## Locating a crystal with a set formation energy among crystals of space group P6_3/mmc

Calculations with MACE-MPA-0 in MACE are made for one candidate at a time to find which of 10 crystals of space group P6_3/mmc has a formation energy of -2.0690 eV/atom to within 0.0900 eV/atom.

Earlier calculations give the following values of mean nearest-neighbour distance for the candidates.

\begin{tabular}{lr}
\hline
candidate & mean nearest-neighbour distance (Å) \\
\hline
LiTaO2 & 2.137 \\
CsAsO2 & 2.456 \\
Nb2SbC & 2.409 \\
CrSb & 2.691 \\
Ta2Sn & 2.799 \\
Hf3AlC2 & 2.384 \\
Na2InSn & 3.137 \\
LuTaN2 & 2.247 \\
Mg2In2O5 & 2.046 \\
CuAg2Sn3 & 2.749 \\
\hline
\end{tabular}

Guiding rule, from earlier results for crystals of space group P6_3/mmc: the mean nearest-neighbour distance and the formation energy mostly rise together, so a larger mean nearest-neighbour distance points to a higher formation energy. Nb2SbC is calculated first and gives -0.4633 eV/atom. This is too high, so a crystal with a smaller mean nearest-neighbour distance is next: Mg2In2O5, with 2.046 Å. It gives -2.1220 eV/atom. This is the crystal that was looked for, and the search ends.